### Band gap among crystals of space group I-42d

The candidates are 11 crystals of space group I-42d. The goal is a band gap of 1.1 eV, within 0.2 eV. We calculate the band gap of one candidate after another, with mBJ in VASP 6.6.1. The crystal structures were relaxed beforehand with a different method, r2SCAN.

Known values of the mean atomic mass for all candidates:

\begin{tabular}{lr}
\hline
candidate & mean atomic mass (u) \\
\hline
CdPbAs2 & 117 \\
ZnBeO2 & 27 \\
CdSiAs2 & 73 \\
ZnBeSe2 & 58 \\
SnSe2 & 92 \\
BaGeH2O4 & 34 \\
AlInAs2 & 73 \\
ZnBeS2 & 35 \\
LiAlO2 & 16 \\
CaGeH2O4 & 22 \\
SrGeH2O4 & 28 \\
\hline
\end{tabular}

Earlier results for crystals of space group I-42d help here. In these, the band gap is mostly smaller when the mean atomic mass is higher.

1. Start with SrGeH2O4. The result is 6.6 eV.
2. This is too high, so we need a higher mean atomic mass. CdPbAs2 has 117 u. Its result is 0.0 eV.
3. Linear estimate for the mean atomic mass: about 102 u. Nearest remaining candidate: SnSe2, with 92 u. Result: 2.1 eV.

Answer: none. After three runs, the wanted mean atomic mass should fall between 92 u and 117 u. None of the remaining candidates has a mean atomic mass in that interval. The nearest result was SnSe2's, at 2.1 eV.